**Finding the biaxial strain in the (010) plane that gives TiTaCo2Ru2 (Imm2) a desired density**

The question addressed here is at which biaxial strain in the (010) plane the density of TiTaCo2Ru2 (Imm2) reaches 11.016 g/cm³, within 0.030 g/cm³, and it is answered by rev-vdW-DF2 calculations in CP2K 2026.2. Calculations are available only at -4.5, -3, -1.5 and 0 %, so the answer can be given only in terms of these settings.

A first calculation at -1.5 % gives a value of 11.171 g/cm³. It is established that stretching a crystal usually lowers its density. As the value found up to this point is too high, the search continued at 0 %, where the calculation gave 10.996 g/cm³. The run at 0 %, with 10.996 g/cm³, meets the target of 11.016 g/cm³, and the search ends after two runs.